For AlBN2 (P3m1), I look for the biaxial strain in the (0001) plane at which the mean nearest-neighbour distance comes to 1.657 Å, within 0.001 Å, using PET-OMat-S in UPET. I can run the calculations at -0.75, 0, +0.75 and +1.5 % and at no other settings.

Starting at 0 %, I get a value of 1.649 Å. At this point the result is too low, and stretching a crystal usually moves its atoms apart. That points to +0.75 %, and the run there gives 1.653 Å. Drawing a straight line through the last two results, I expect the target near +1.50 %. I run the nearest available setting, +1.5 %, and get 1.657 Å. It falls within the tolerance, which ends the search after three runs.